At what biaxial strain in its plane does the minimum direct gap of MoO3 (single layer) reach 5.04 eV within 0.03 eV? Runs with PBE0@PBE in GPAW 26.7.0 settle this. Before these calculations, the geometries were relaxed with PBEsol. Calculations are available only at 0, +0.75, +1.5 and +3 %, so the answer must be chosen from these settings.

The first run, at 0 %, gives 4.83 eV. The opening run, at the outermost setting, returned a value that is too low. The remaining candidates all lie on one side of it, so +1.5 % follows, with a result of 5.09 eV.

Between 0 % and +1.5 % the value passes the target, so the search continues at +0.75 %, which gives 4.96 eV. The target of 5.04 eV falls between the results for the neighbouring settings +0.75 % and +1.5 %, yet both miss it by more than the tolerance. The nearest result is 5.09 eV for +1.5 %. Linear interpolation places the target at about +1.21 %.